There are 11 crystals of space group R-3m to choose from. We want one whose maximum atomic spin moment is 4.225 μB, within 0.100 μB, and we calculate one candidate at a time with PBE in VASP. Before these calculations, each structure had been relaxed with PBEsol.

Earlier calculations give the density of states near the Fermi level of each candidate. The table below lists these values.

| candidate | DOS within 0.2 eV of the Fermi level (states/eV per atom) |
|---|---|
| Fe3Ni2 | 1.1 |
| Mn2PCl | 0.6 |
| Mn2PBr | 0.6 |
| Co2Ni2Cu | 1.1 |
| Mn3ZnO4 | 0.4 |
| CrIn2FeCu4 | 0.5 |
| Mn2PI | 0.7 |
| CoRh | 1.5 |
| Mn2GaCo4Pb | 0.5 |
| Mn3CuO4 | 0.5 |
| Co2Ni2Ag | 1.2 |

Earlier results for crystals of space group R-3m show that those with a higher density of states near the Fermi level mostly have a smaller maximum atomic spin moment. We use this to guide the choice.

We start the search with Mn2PI and obtain 2.638 μB. That is too low, so next we pick a crystal with a lower density of states near the Fermi level: Mn3ZnO4, at 0.4 states/eV per atom. It gives 4.289 μB. That is close enough to 4.225 μB, and the search ends with this crystal.